At which biaxial strain in the (001) plane does Na3ScF6 (P2_1/c) reach a volume per atom of 13.426 Å³, within 0.030 Å³? We answer this with PET-OMat-S calculations in UPET 0.3.1. Runs can only be done at -2, -1, 0, +1 and +2 %.

First, at +1 %: 13.840 Å³. It is known that stretching a crystal usually gives it more volume. As the current value is too high, the search moves to 0 % and obtains 13.675 Å³.

Still short of the target, though in the right direction, we continue to −2 % and get 13.408 Å³. The target of 13.426 Å³ is thus met within the tolerance after three runs.